The question is which of 16 crystals of space group R-3m has a minimum direct gap of 0.91 eV, within 0.10 eV. I answer it by calculating the candidates one after another with WC in GPAW. I did not relax the structures in this step. They come from an earlier relaxation with PBE. The following table lists the known mean atomic mass for each candidate.

| candidate | mean atomic mass (u) |
|---|---|
| K4BeP2 | 32.5 |
| Pb2TeS | 143.5 |
| LuTlTe2 | 158.6 |
| SiGeO4 | 27.5 |
| TiSn3S8 | 55.0 |
| K4CdP2 | 47.2 |
| ScAlN2 | 25.0 |
| Si5GeN8 | 23.2 |
| NaLiBi2F12 | 42.2 |
| Hf5GeN8 | 76.9 |
| YInN2 | 57.9 |
| InAlN2 | 42.5 |
| NaLiAs2F12 | 25.5 |
| K4HgP2 | 59.8 |
| HfSn3S8 | 65.9 |
| Pb2SeS | 131.4 |

Earlier results for crystals of space group R-3m indicate that the minimum direct gap tends to be smaller when the mean atomic mass is higher, so I chose candidates with this in mind.

The first calculation, for ScAlN2, gives 2.50 eV.

The value is above the target. I therefore chose Hf5GeN8, with its higher mean atomic mass of 76.9 u, and got 0.66 eV.

Drawing a straight line through the two latest results suggests a mean atomic mass of roughly 69.8 u. The closest remaining crystal is HfSn3S8, at 65.9 u, which yields 0.65 eV.

For HfSn3S8 the value moved the wrong way, contrary to what the rule of thumb suggests. So the mean atomic mass does not decide everything, and I carry on. Since the result is too low, I moved to YInN2, whose mean atomic mass is lower at 57.9 u. The result is 1.66 eV.

Above target, so the next candidate is K4HgP2, with a higher mean atomic mass of 59.8 u. It gives 0.96 eV.

This crystal is the one that matches the target of 0.91 eV, so the search is complete.